A screen of crystals that contain zinc by band gap

The candidates are 11 crystals that contain zinc, and the target is a band gap of 1.751 eV, within 0.090 eV. Calculations with LDA in VASP 6.6.1 treat them one at a time. Structural relaxation preceded these calculations and used PBEsol.

Known values of mean atomic mass for the candidates are as follows.

\begin{tabular}{lr}
\hline
candidate & mean atomic mass (u) \\
\hline
ZnSi2SnO7 (C2) & 32.02 \\
ZnGa4Ni (C2/m) & 67.16 \\
Zn3HgTe4 (Cm) & 113.39 \\
ZnCd3Te4 (P3m1) & 114.13 \\
Ti3Zn2O8 (R-3m) & 30.95 \\
MgZnGeO3 (P3m1) & 35.05 \\
ZnCdSe2 (R3m) & 83.93 \\
ZnCdTe2 (R3m) & 108.25 \\
ZnSnO3 (R32) & 46.42 \\
Na2HfZnO4 (C2/m) & 44.23 \\
Mg2ZnCdTe4 (Cm) & 92.10 \\
\hline
\end{tabular}

Within crystals that contain zinc, those with a higher mean atomic mass have mostly shown a smaller band gap in earlier results, and the selection follows this rule.

1. The first candidate is ZnCdTe2, with a band gap of 0.641 eV.
2. The value is too low, which points to a lower mean atomic mass. The next candidate, ZnGa4Ni at 67.16 u, gives 0.000 eV.
3. With ZnGa4Ni, the result moved the wrong way, a sign that the mean atomic mass does not determine everything. The search proceeds nonetheless. The next candidate, Ti3Zn2O8, has a lower mean atomic mass of 30.95 u, chosen because the last result was too low. Its result is 1.813 eV.

The search therefore ends here, with this crystal as the one sought.